HfSiO4 (I-4m2): matching a target static permittivity by varying the biaxial strain in the (001) plane

The task was to set the biaxial strain in the (001) plane so that HfSiO4 (I-4m2) had a static permittivity of 11.94, within 0.40. Calculations with LDA in VASP answered it. We could run the calculations at -1.5, -0.75, 0, +0.75 and +1.5 % and at no other settings.

We started at +0.75 %. The result was 16.19. That was too high. One run did not show which way to go, so we tried +1.5 %. It gave 23.11. Fitting a straight line to the last two points gave about +0.29 %. At 0 %, the nearest available setting, the value was 13.38. That moved toward the target, but too little. We went further, to −0.75 %. It gave 11.87. This lay within the tolerance of the target, so we stopped. By interpolation, exactly 11.94 corresponded to about −0.715 %.